**Finding the pressure that gives PbSb2O6 (P-31m) a target lattice parameter c**

For PbSb2O6 (P-31m), we search for the pressure that gives a lattice parameter c of 5.26 Å within 0.01 Å, using PBEsol in GPAW. A run is possible at 0, 2.5, 5 and 7.5 GPa, and at no setting in between or beyond.

We start at 7.5 GPa and obtain 5.09 Å. Because the value is too low and pressure usually shortens the lattice parameters, the search chooses 2.5 GPa next. That run returns 5.26 Å. The target, 5.26 Å, is reached within the tolerance, and the search stops.